Among 10 crystals of space group P3m1, which one has a maximum zone-centre phonon frequency without LO shift of 533.57 cm⁻¹? The tolerance is 10.00 cm⁻¹. Candidates are calculated one after another with SevenNet-0 in SevenNet. The mean nearest-neighbour distance of each candidate is known from earlier calculations. The values are listed below.

| candidate | mean nearest-neighbour distance (Å) |
|---|---|
| CaTiTeO2 | 2.23 |
| SiGe | 2.41 |
| In2NiAgPd | 2.67 |
| Mn5HgSe2S4 | 2.47 |
| HfNb2V3N6 | 2.11 |
| SrMg2CO | 2.34 |
| Al3Sb2As | 2.57 |
| MgMn5Se3S3 | 2.48 |
| Ni3Si5P | 2.31 |
| AlAuTe2 | 2.66 |

Earlier results indicate a rule for crystals of space group P3m1. Those with a larger mean nearest-neighbour distance mostly show a lower maximum zone-centre phonon frequency without LO shift. The search relies on this rule. The calculation for MgMn5Se3S3 comes first. It yields 305.06 cm⁻¹. The target is higher than this result. A candidate with a smaller mean nearest-neighbour distance is therefore chosen. CaTiTeO2, at 2.23 Å, gives 529.40 cm⁻¹. This crystal meets the requirement. The search ends after two runs.